## KF (rock salt): finding the pressure that gives the wanted volume per atom

This report tracks a search: we vary the pressure for KF (rock salt) until its volume per atom reaches 15.55 Å³ within 0.20 Å³, calculating with rSCAN in VASP. We restrict the search to 0, 5, 10 and 15 GPa, since the setup allows runs at these settings only.

We begin with a run at 0 GPa, which gives 18.60 Å³. The current value is too high, and pressure lowers the volume per atom. The next run therefore uses 10 GPa and returns 15.61 Å³. The result matches 15.55 Å³ within the tolerance, and the search stops after two runs.